Calculations with PBE+D4 in VASP 6.6.1 were made, one candidate at a time, to find which of 8 crystals of two elements reached an electronic permittivity of 4.59, within 0.07. The band gap of each candidate was already known from earlier calculations and is listed below.

```
candidate,structure,band gap (eV)
MgBr2,CdI2 type,4.4
SrF2,fluorite,6.8
NaH,rock salt,3.8
BN,zinc blende,4.5
AlN,zinc blende,3.3
AlN,wurtzite,4.3
MgCl2,CdI2 type,5.6
MgI2,CdI2 type,3.5
```

Among crystals of two elements, earlier results had shown that a larger band gap was mostly accompanied by a lower electronic permittivity. I used this to choose the next candidate.

The calculation for SrF2, the first candidate, gave 2.23. The result was too low. A candidate with a smaller band gap was therefore chosen, NaH at 3.8 eV, and it gave 3.12. As the result lay below the target, AlN (zinc blende) was taken next for its smaller band gap of 3.3 eV, and it gave 4.57. The search therefore ended with this crystal, which came within the tolerance of the target.